Among 15 crystals that contain molybdenum, the one with a longitudinal speed of sound of 6.36 km/s, within 0.10 km/s, is sought. The longitudinal speed of sound is calculated with r2SCAN in the unnamed code for one candidate at a time. The following table lists the volume per atom of every candidate, as known from earlier calculations.

```
candidate           volume per atom (Å³)
Ti2RuMo (P4/mmm)                  15.040
MoP2 (C2/m)                       14.640
NbMo3 (Cmmm)                      16.155
TiMo3 (Cmmm)                      15.722
Ta3Mo3C5N (P2)                    10.804
WMoO6 (Amm2)                      14.099
Mo2N (P-31m)                      12.189
Al5CuWMo (P4/mmm)                 14.473
CuIrWMo (Pmm2)                    14.289
MoH2 (fluorite)                    7.073
TiTaMo (P3m1)                     16.716
NbMo (CsCl type)                  16.680
Al5RhMo2 (P4/mmm)                 14.824
Zn3Mo (Cu3Au type)                13.997
TiVMoC2 (R3m)                     11.116
```

Candidates are selected using a trend found in earlier results for crystals that contain molybdenum: those with a larger volume per atom mostly have a lower longitudinal speed of sound.

1. The calculation of MoP2 is carried out first and gives 7.70 km/s.
2. The last result exceeds the target. A candidate with a larger volume per atom is therefore calculated: TiTaMo (16.716 Å³), which yields 5.06 km/s.
3. A linear estimate from the last two results places the target near a volume per atom of 15.694 Å³. The closest remaining candidate is TiMo3, at 15.722 Å³, which yields 6.32 km/s.

This crystal is therefore accepted as the one looked for, and the search is concluded.